**Determination of the pressure at which BaHfInSi2 (Cmmm) attains a given lattice parameter a**

The question to be answered is at which pressure the lattice parameter a of BaHfInSi2 (Cmmm) reaches 10.8776 Å, within 0.0080 Å. It is answered by calculations with PBE in VASP. The settings at which a calculation may be performed are restricted to 0, 0.5, 1 and 1.5 GPa.

A first run is made at 0 GPa, and a value of 10.9421 Å is obtained.

The next setting is fixed by the observation that pressure usually shortens the lattice parameters. As the present value is too high, the run is made at 1 GPa. It gives 10.8612 Å.

The results at 0 GPa and 1 GPa bracket the target. A run is therefore made at 0.5 GPa, between the two, and 10.8998 Å is found.

The search is ended without success. Although 10.8776 Å is bracketed by the results for 0.5 GPa and 1 GPa, both lie outside the tolerance. The best available setting is 1 GPa, with 10.8612 Å, while interpolation suggests that the target would be reached at about 0.79 GPa.